### Which of the crystals that contain platinum has the wanted volume per atom

I searched 10 crystals that contain platinum for a volume per atom of 16.1 Å³, allowing 0.2 Å³ either way, calculating one candidate at a time with PBEsol in VASP. I already had the mean atomic mass of each candidate. The list follows.

| candidate | structure | mean atomic mass (u) |
|---|---|---|
| Al2Ni3Pt3 | Fmmm | 101.9 |
| Ni8PtRu3 | C2/m | 80.7 |
| Fe2CoPtB2 | Cm | 64.6 |
| AlPt2 | I4/mmm | 139.0 |
| Mn2Ni9Pt | Cmmm | 69.4 |
| PtB | NiAs type | 102.9 |
| Pt3Sn | Cu3Au type | 176.0 |
| LuPtBi | P4/nmm | 193.0 |
| FeCoPt | I4mm | 103.3 |
| Cu3Pt | I4/mmm | 96.4 |

For crystals that contain platinum, the earlier data suggest a pattern: the mean atomic mass and the volume per atom mostly rise together. So when I needed a larger volume per atom, I looked at candidates with a higher mean atomic mass. First I calculated LuPtBi and got 25.1 Å³. The value lies above the target, so I went on to FeCoPt, whose mean atomic mass is lower (103.3 u). It gave 12.4 Å³. Following a straight line through the last two results leads to a mean atomic mass of about 129.4 u. I ran AlPt2, the nearest remaining candidate at 139.0 u, and obtained 14.4 Å³. A straight line through the last two results puts the target at a mean atomic mass of about 169.3 u. Of the candidates left, Pt3Sn comes nearest with 176.0 u, and it gave 16.1 Å³. With this result within the tolerance, the search is over after four runs, and this is the crystal I was after.